At which biaxial strain in the (001) plane does the strain normal to the plane of Hf4CN3 (C2/m) come to −1.714 %, within 0.400 %? This is answered by CHGNet 0.3.0 calculations carried out in the chgnet package. Calculations can be carried out only at -3, -1.5, +1.5 and +3 %.

At −3 %, a value of 3.752 % is obtained. It is known that a crystal that is stretched in a plane usually gets thinner across it. With the current value too high, +1.5 % was therefore chosen next, and −1.843 % was obtained. Since the target is reached within the tolerance, the search is complete. From interpolation between the runs, about +1.40 % would give exactly −1.714 %.